The share of S replaced by Se at which In2S3 (Cc) attains a chosen maximum zone-centre vibration frequency

The aim here is to find the share of S replaced by Se at which In2S3 (Cc) has a maximum zone-centre vibration frequency of 343 cm⁻¹ to within 3 cm⁻¹. We address this with r2SCAN in the unnamed plane-wave code. Runs are available at 0, 33.3, 66.7, 83.3 and 100 % and at no other settings.

At 83.3 %, the starting point, the result is 309 cm⁻¹. That falls short of the target. To find out which way the setting should move, we ran a second calculation at 100 %, which gives 224 cm⁻¹. That step moved away from the target, so we turned around and tried 66.7 %, which yields 329 cm⁻¹. The direction was right, but the step was too small. A run at 33.3 % gives 335 cm⁻¹. The last step went the right way but not far enough, so we continued to 0 %. This gives 343 cm⁻¹. The result falls within the tolerance, so this setting is the one we keep.